Among 10 crystals with the rock-salt structure, we seek one whose maximum zone-centre phonon frequency without LO shift equals 304 cm⁻¹ within 8 cm⁻¹, evaluating the candidates one after another with MACE-MPA-0 in MACE.

The volume per atom of each candidate is known from earlier calculations and is listed in the following table.

| candidate | volume per atom (Å³) |
|---|---|
| ScP | 18.7 |
| VN | 8.4 |
| LuBi | 29.9 |
| ScAs | 20.7 |
| NaH | 14.4 |
| SmBi | 33.5 |
| SnAs | 23.9 |
| YS | 21.3 |
| HfB | 14.3 |
| TaGe | 17.9 |

Earlier results for crystals with the rock-salt structure show that those with a larger volume per atom mostly have a lower maximum zone-centre phonon frequency without LO shift, and this guided the choice of candidates.

The first candidate is NaH, whose maximum zone-centre phonon frequency without LO shift comes out as 495 cm⁻¹.

Since the result lies above the target, we turn to a crystal with a larger volume per atom, namely SnAs (23.9 Å³), which yields 90 cm⁻¹.

Following a linear estimate of about 18.9 Å³ for the volume per atom, we choose ScP, the closest remaining candidate at 18.7 Å³, and obtain 301 cm⁻¹.

This is the crystal that was sought, and the search ends here.